This report follows a search among 10 crystals of space group Pnnm. The target is a band gap of 5.1 eV within 0.2 eV, and we calculate each candidate with LDA (VWN) in FLEUR. A relaxation with PBEsol provides the crystal structures for these calculations.

We already know the mean atomic mass of all candidates, as the following table shows.

\begin{tabular}{lr}
\hline
candidate & mean atomic mass (u) \\
\hline
NiAs2 & 70 \\
MoSb2 & 113 \\
SrCl2 & 53 \\
RuSb2 & 115 \\
InS & 73 \\
CaCl2 & 37 \\
FeSe2 & 71 \\
FeAs2 & 69 \\
FeTe2 & 104 \\
WSb2 & 142 \\
\hline
\end{tabular}

The search relies on earlier results for crystals of space group Pnnm, in which a higher mean atomic mass mostly comes with a smaller band gap. First we calculate MoSb2 and obtain 0.0 eV. The result is too low, so we move to a crystal with a lower mean atomic mass: CaCl2, with 37 u. It gives 5.2 eV. With this result the crystal matches 5.1 eV, and the search stops after two runs.